**Finding the share of S replaced by Se at which HfS2 (single layer) reaches a given lattice parameter a**

In this exercise, the share of S replaced by Se is varied until the lattice parameter a of HfS2 (single layer) equals 3.67 Å within 0.01 Å. The values are calculated with PBE using GPAW. The search is restricted to the settings at which runs can be performed, namely 0, 16.7, 83.3 and 100 %.

The first run, at 0 %, gives 3.65 Å. The first run was placed at one end of the range of settings, and its result came out too low. Only settings on one side are left to try, so the search moves to 16.7 %, which gives 3.67 Å. The result therefore meets the target within the tolerance. In total, two runs were needed.